Calculations with r2SCAN in VASP are used to find which of 13 crystals of three elements has a minimum direct gap of 1.8 eV, within 0.1 eV. They are made for one candidate at a time. The structures used here are not relaxed with the present method but had been relaxed earlier with rVV10.

The mean atomic mass is already known for all candidates. It is listed in the following table.

<table>
<tr><th>candidate</th><th>structure</th><th>mean atomic mass (u)</th></tr>
<tr><td>PtSO</td><td>P3m1</td><td>81.05</td></tr>
<tr><td>GeSn3O4</td><td>Cm</td><td>61.59</td></tr>
<tr><td>Ge4Se3S</td><td>Pm</td><td>69.94</td></tr>
<tr><td>CdSnO2</td><td>P4mm</td><td>65.78</td></tr>
<tr><td>ZnWO4</td><td>P2/c</td><td>52.20</td></tr>
<tr><td>GeBi2Te4</td><td>R-3m</td><td>143.00</td></tr>
<tr><td>CdHgS2</td><td>P-6m2</td><td>94.28</td></tr>
<tr><td>ZnWO4</td><td>C2/c</td><td>52.20</td></tr>
<tr><td>WMoO6</td><td>Pm</td><td>46.97</td></tr>
<tr><td>Sc2Ge2Te5</td><td>P-3m1</td><td>97.02</td></tr>
<tr><td>GeSnS4</td><td>P-3m1</td><td>53.26</td></tr>
<tr><td>Mo4Te7Se</td><td>P3m1</td><td>113.00</td></tr>
<tr><td>GeSiC2</td><td>P-6m2</td><td>31.18</td></tr>
</table>

The choice is guided by what earlier results show for crystals of three elements: a higher mean atomic mass usually comes with a smaller minimum direct gap.

The search starts with CdSnO2. Its minimum direct gap is 1.5 eV. The value falls short, so we pick GeSnS4, whose mean atomic mass is lower at 53.26 u. It yields 1.3 eV. With GeSnS4 the value moved the wrong way. The mean atomic mass guides the search, but it does not decide everything, and we carry on. To bring the value up, we move to a lower mean atomic mass and take GeSiC2, at 31.18 u. The calculation gives 1.9 eV. The result meets the target of 1.8 eV within the tolerance, and this crystal is the one sought.